# Identifying a crystal of specified electron affinity among films with (010) faces

Among 13 films with (010) faces, one with an electron affinity within 0.1 eV of 5.5 eV is sought. Calculations are performed with rSCAN in VASP 6.6.1 for a single candidate at a time. Prior to these calculations, all structures were relaxed with r2SCAN.

Values of the band gap from earlier calculations are listed below for all candidates.

\begin{tabular}{lrrr}
\hline
candidate & crystal structure & film & band gap (eV) \\
\hline
In3SbP2(010) & Imm2 & 12.9 Å & 0.73 \\
HfSiO4(010) & Cmmm & 9.8 Å & 1.64 \\
Al2GaInSb4(010) & Cm & 11.0 Å & 0.82 \\
Si2SnN4(010) & P2\_1/m & 7.6 Å & 0.29 \\
Y2O3(010) & Pccn & 18.2 Å & 2.38 \\
Sr3P4(010) & Fdd2 & 4.3 Å & 1.57 \\
HfTiO4(010) & P2\_12\_12 & 5.1 Å & 3.30 \\
Al4CO4(010) & Cmc2\_1 & 8.6 Å & 0.84 \\
Si3Sn(010) & Fmm2 & 4.8 Å, H-capped & 1.30 \\
Sc2Ge2Te4Se(010) & Cm & 11.5 Å & 1.32 \\
BeCd4Te3Se2(010) & Cm & 8.7 Å & 1.97 \\
K4HfCS6(010) & Imm2 & 5.7 Å & 2.18 \\
KSb2(010) & C2/m & 8.4 Å & 0.45 \\
\hline
\end{tabular}

Among films with (010) faces, a larger band gap has in earlier results mostly gone with a smaller electron affinity, and the selection is guided accordingly. The first calculation, for KSb2(010), gives 3.6 eV. The value is below the target. A smaller band gap is therefore sought, and Si2SnN4(010) (0.29 eV) is calculated next, giving 5.5 eV. The search among the crystals is therefore complete, with this crystal meeting the target of 5.5 eV.